At which pressure does the mean nearest-neighbour distance of TiWS4 (Imma) come to 2.3985 Å, within 0.0030 Å? We settle this by calculations with PET-MAD-S 1.6 in UPET 0.3.1. Calculations are available only at the following settings: 0, 5, 10, 15 and 20 GPa.

The first run, at 0 GPa, gives 2.4205 Å.

The value so far is too high. Since pressure usually brings the atoms closer together, the next setting to try is 5 GPa, which gives 2.4002 Å.

This is close enough to 2.3985 Å to end the search, which took two runs in total.